Searching films with (001) faces for a target surface energy

The target is a surface energy of 0.7 J/m², with a tolerance of 0.1 J/m². There are 12 films with (001) faces to choose from. Each surface energy comes from an r2SCAN calculation in VASP 6.6.1.

Each candidate has a known mean nearest-neighbour distance from previous calculations. The table shows these values.

| candidate | crystal structure | film | mean nearest-neighbour distance (Å) |
|---|---|---|---|
| AlN(001) | rock salt | 18.2 Å | 2.011 |
| SiO2(001) | rutile | 6.7 Å | 1.699 |
| SrS(001) | rock salt | 14.9 Å | 2.996 |
| CaCl2(001) | Pnnm | 6.2 Å | 2.642 |
| TiTa2Si3Ge3(001) | C2 | 20.0 Å | 2.595 |
| TaNiB2(001) | Pnma | 4.1 Å | 1.929 |
| MgS(001) | rock salt | 15.5 Å | 2.561 |
| CsI(001) | rock salt | 7.8 Å | 3.836 |
| YN(001) | rock salt | 12.1 Å | 2.374 |
| GeO2(001) | rutile | 5.8 Å | 1.791 |
| PtSn4(001) | Ccce | 6.4 Å | 2.649 |
| ScBN2(001) | C2/m | 14.6 Å | 1.650 |

The choice of candidate relies on earlier results for films with (001) faces. In those results, the surface energy is mostly lower where the mean nearest-neighbour distance is larger. The first candidate is SrS(001). Its surface energy comes out as 0.5 J/m². The value is too low. The next crystal, PtSn4(001), has a smaller mean nearest-neighbour distance of 2.649 Å. The result is 0.6 J/m². The result is within the tolerance of the target. This crystal is the answer, found after two runs.